**Screening crystals of space group P4/mmm that contain cobalt for a target net spin moment per atom**

Among 9 crystals of space group P4/mmm that contain cobalt, one with a net spin moment per atom of 1.723 μB, within 0.060 μB, is sought. Candidates are calculated one at a time with optB88-vdW in SIESTA.

Values of mean nearest-neighbour distance for the candidates, taken from earlier calculations:

| candidate | mean nearest-neighbour distance (Å) |
|---|---|
| Co2NiRu | 2.54 |
| Ca2CoAg | 2.99 |
| FeCo2Ni | 2.49 |
| Y2CoAg | 2.95 |
| CoIr | 2.60 |
| Co2NiCu | 2.46 |
| TiCo2Ni | 2.54 |
| MnCo2Ni | 2.48 |
| Mn2FeCo | 2.45 |

The choice is guided by earlier results for crystals of space group P4/mmm that contain cobalt: where the mean nearest-neighbour distance is larger, the net spin moment per atom is mostly smaller. MnCo2Ni comes first and gives 0.949 μB. This is too low, so a crystal with a smaller mean nearest-neighbour distance comes next: Mn2FeCo, with 2.45 Å. It gives 1.760 μB. This crystal meets the target 1.723 μB within the tolerance and ends the search after two runs.